Which of 13 crystals that contain gallium has a minimum direct gap of 3.3 eV, within 0.1 eV? We calculated the minimum direct gap with SCAN in VASP 6.6.1, one candidate at a time. Structural relaxation had been carried out beforehand using PBE.

The candidates and their previously known mean atomic mass are as follows.

\begin{tabular}{lr}
\hline
candidate & mean atomic mass (u) \\
\hline
GaPSe4 (I-4) & 69.43 \\
GaAlN2 (Pmc2\_1) & 31.18 \\
Y6ScGaN8 (C2/m) & 47.51 \\
AlGaIn2N4 (Cm) & 47.80 \\
Al2GaInN4 (Cm) & 36.82 \\
Al2GaBN4 (Cm) & 23.82 \\
AlGaIn2As4 (Pmm2) & 78.25 \\
AlGa2As3 (Cm) & 65.20 \\
Sc2Al3GaN6 (P4mm) & 27.05 \\
Ga2Ge2O7 (C2/c) & 36.06 \\
YGaN2 (Pmc2\_1) & 46.66 \\
AlGaIn2O6 (P-6m2) & 42.23 \\
Al5GaN6 (Cm) & 24.06 \\
\hline
\end{tabular}

Earlier results establish a tendency within crystals that contain gallium: those with a higher mean atomic mass mostly have a smaller minimum direct gap. The candidates were chosen with this in mind. The first candidate, Sc2Al3GaN6, gives a minimum direct gap of 1.2 eV. To raise the result, we selected a crystal with a lower mean atomic mass: Al2GaBN4, at 23.82 u. Its calculation yields 3.3 eV. This agrees with the target of 3.3 eV within the tolerance, so this crystal is the one sought, identified after two runs.